Which pressure gives InAlN2 (P3m1) a change in volume per atom of -6.581 %, within 0.400 %? Calculations with PBE+D3(BJ) in GPAW settle this. The workflow accepts only 5, 10, 15 and 20 GPa as settings, so the answer has to come from this list.

The first run, at 10 GPa, gives -5.436 %.

This is too high, and one run does not show which way to go, so we try 5 GPa next. It gives -2.909 %.

The last step moves the result in the wrong direction. We turn back to 15 GPa and get -7.669 %.

Between 10 GPa and 15 GPa there is no further setting to try, and neither result falls within the tolerance of the target. The best we have is 15 GPa, which gives -7.669 %. Interpolating linearly, -6.581 % would lie at about 12.6 GPa.

Here are all of these runs in one table, in the order we ran them.

```
pressure (GPa),change in volume (%)
10,-5.436
5,-2.909
15,-7.669
```